Goal of this search: a band gap of 4.793 eV for Si3N4 (Fd-3m), with a tolerance of 0.004 eV. The setting varied is pressure. Calculations use HSE06@PBE in GPAW. All structures come from an earlier relaxation with PBEsol. Each run must use one of the listed settings. These are 0, 1.5, 3, 4.5 and 6 GPa.

Run one is at 0 GPa. It yields 4.745 eV.

Because the first run sat at the end of the range and came out too low, only one side can be searched. 3 GPa is tried next. It yields 4.792 eV.

The result matches 4.793 eV within the tolerance. We stop here.